The goal is the pressure at which MgTiO3 (R-3) has a lattice parameter a of 5.01 Å, to within 0.01 Å. Runs use PBEsol in VASP. Only the settings 0, 2.5, 5 and 10 GPa are available for runs.

At 0 GPa, the calculation gives 5.05 Å. So far the result is too high. It is known that pressure usually shortens the lattice parameters, so 2.5 GPa is the next setting to try. It gives 5.03 Å.

The last two runs, joined by a straight line, point to about 5.0 GPa. The closest setting we can use is 5 GPa, giving 5.01 Å. That meets the target of 5.01 Å: at 5 GPa, the result is 5.01 Å, after three runs.